Crystals that contain aluminium: selection by transverse speed of sound

Among 15 crystals that contain aluminium, one with a transverse speed of sound of 4.267 km/s (tolerance 0.080 km/s) is sought. Candidates are calculated one by one using r2SCAN in the unnamed plane-wave code.

Table of mean nearest-neighbour distances for all candidates, taken from earlier calculations:

| candidate | mean nearest-neighbour distance (Å) |
|---|---|
| Lu3AlO6 (R-3) | 2.0084 |
| Al2NiPt5 (I4/mmm) | 2.7042 |
| Al4Ni3Ru (Im-3m) | 2.5091 |
| TiTaAl2 (Pmmm) | 2.8153 |
| ScAlO3 (R-3) | 1.9182 |
| AlInAs2 (I-42d) | 2.5056 |
| AlIn2Fe3Co6 (Immm) | 2.4725 |
| Al3Cd (P-6m2) | 2.8329 |
| ZnAlInO4 (Imma) | 1.9697 |
| AlIr (CsCl type) | 2.5918 |
| TiAl2Mo3C2 (P3m1) | 2.2699 |
| Sc2Al4FeGe2 (I4/mmm) | 2.5592 |
| AlIn2Sb3 (Imm2) | 2.7278 |
| Al5CuWMo (P4/mmm) | 2.6606 |
| Al2RhRu (Heusler) | 2.5770 |

Guiding rule, from earlier results for crystals that contain aluminium: the mean nearest-neighbour distance and the transverse speed of sound mostly move in opposite directions, so a larger mean nearest-neighbour distance points to a lower transverse speed of sound.

The first candidate is Al3Cd. Its transverse speed of sound comes out as 2.455 km/s.

Since the result is below target, Lu3AlO6 is chosen for its smaller mean nearest-neighbour distance of 2.0084 Å. It gives 3.042 km/s.

The result is too low. ScAlO3, with a smaller mean nearest-neighbour distance (1.9182 Å), follows and gives 5.178 km/s.

By a linear estimate the target corresponds to a mean nearest-neighbour distance of about 1.9567 Å. The nearest remaining candidate, ZnAlInO4 (1.9697 Å), gives 3.787 km/s.

Search closed without a match. From the results so far and the rule guiding the search, the wanted crystal should have a mean nearest-neighbour distance between 1.9182 Å and 1.9697 Å, yet none of the untried candidates falls in that range. The closest result was that of ZnAlInO4, at 3.787 km/s.